For ZnO (wurtzite), which uniaxial strain along z brings the energy above the undeformed crystal to 1.1 meV/atom, give or take 0.2 meV/atom? We find out by running LDA in the unnamed plane-wave code. Only the settings -2.4, -1.8, -1.2 and -0.6 % can actually be computed here.

Starting at -1.8 %, we obtain 2.7 meV/atom. So far the result is too high. We know that the energy rises as the crystal is deformed further. That points us to -0.6 %, and this run gives 0.3 meV/atom. The runs at -1.8 % and -0.6 % fall on either side of the target. A run at -1.2 %, in between, gives 1.2 meV/atom. That meets the target, so we stop after three runs.

All runs so far, listed in the order they were done:

```
strain (%)  energy above the undeformed crystal (meV/atom)
-1.8                                                   2.7
-0.6                                                   0.3
-1.2                                                   1.2
```